## Selecting from films with (010) faces by electron affinity

The aim is to find which of 14 films with (010) faces has an electron affinity of 4.4 eV, to within 0.1 eV. The electron affinity is calculated for one candidate at a time with HSE06 in VASP. These calculations start from structures that had already been relaxed with PBE.

Earlier calculations give the following band gap for the candidates:

```
candidate          crystal structure                    film  band gap (eV)
ScGaN2(010)                     Pmmn                   9.0 Å           2.84
Si3Ge(010)                    P2_1/m         3.9 Å, H-capped           3.64
Mg2ZnCdO4(010)                    Cm                   8.4 Å           3.07
Ge2TeS(010)                       Cm                   4.0 Å           1.71
GeSe2(010)                      Fdd2                  22.1 Å           1.98
SiGe3Sn2(010)                     Cm         6.4 Å, H-capped           1.91
YSc2N3(010)                     Immm                   4.7 Å           1.60
Na2S(010)                       Pnma                   4.3 Å           2.39
Cd5Te3Se2(010)                    Cm                   6.9 Å           2.22
GaIn2Sb2As(010)                 Imm2                   6.7 Å           0.58
Ga3SbP2(010)                    Imm2                   6.1 Å           0.16
Ge3TeSeS(010)                     Cm                   4.0 Å           1.63
La2YSc3In3N9(010)                  –  7 Å, La at the surface           2.14
AgBiS(010)                      Pnma                   6.6 Å           1.10
```

The choice is guided by earlier results for films with (010) faces: in these, the electron affinity is mostly smaller where the band gap is larger.

The first calculation, for Ge2TeS(010), gives an electron affinity of 3.8 eV.

As the result is too low, the search moves to a smaller band gap, choosing YSc2N3(010) (1.60 eV). This gives 2.1 eV.

Against expectation, the value for YSc2N3(010) is further from the target, so the band gap is only part of the picture. As the result is too low, the search moves to a smaller band gap, choosing Ga3SbP2(010) (0.16 eV). This gives 4.6 eV.

On a linear estimate, the target corresponds to a band gap near 0.28 eV. Among the remaining crystals GaIn2Sb2As(010) is closest, at 0.58 eV, and its result is 4.4 eV.

The search is complete after four runs, as this is the crystal sought.